The question is which of 10 crystals of space group Pmm2 has a volume per atom of 17.9 Å³, within 0.4 Å³. We calculate the volume per atom with PBE+D3(BJ) in GPAW, one candidate at a time.

Below is the mean atomic mass of each candidate, which is available before any of the new calculations.

```
candidate  mean atomic mass (u)
ZrW3Se8                  106.21
LuGaAsP                   87.65
SiC3                      16.03
GeC3                      27.17
ZrMo3S8                   52.96
WMo3Se2S6                 68.50
GaSbAsN                   70.10
SnC3                      38.69
MgSnO2                    43.75
VWMo2S8                   56.93
```

Within crystals of space group Pmm2, earlier results link a higher mean atomic mass to a larger volume per atom in most cases. This relation shapes the choice of candidates.

The first candidate is GeC3, and its volume per atom comes out as 11.7 Å³. That is too low, so the next candidate should have a higher mean atomic mass. We chose WMo3Se2S6, whose mean atomic mass is 68.50 u, and it gives 17.9 Å³. The result lies close enough to 17.9 Å³, which makes this crystal the one we wanted. The search ended after two runs.